The aim here is to find the biaxial strain in its plane that gives Ge2NCl (single layer) a film height of 6.63 Å, within 0.02 Å. I ran the calculations with PBE in GPAW. The available settings are -1, 0, +1 and +2 %. No runs are possible between or beyond these values.

I began with a run at 0 % and got 6.48 Å. The result lies below the target, but one run says nothing about the direction, so I added a run at +2 %. That gave 6.22 Å.

A linear estimate from the last two runs points to about -1.2 %. I used -1 %, the closest available setting, and it gave 6.62 Å. Since this lies within the tolerance, no further runs were needed. The search took three runs in total.